Target: density of LiZnAs (half-Heusler) at 4.829 g/cm³ ± 0.010 g/cm³. Variable: biaxial strain in the (001) plane. Method TPSS, program VASP. Runs are available only at -3, -2, -1 and 0 %.

Initial setting 0 %, result 4.701 g/cm³. -2 % was chosen next because stretching a crystal usually lowers its density and the value so far is too low. It gives 4.831 g/cm³.

That meets the tolerance. No further runs needed. Exactly 4.829 g/cm³ would lie near -1.97 %, interpolating between the runs.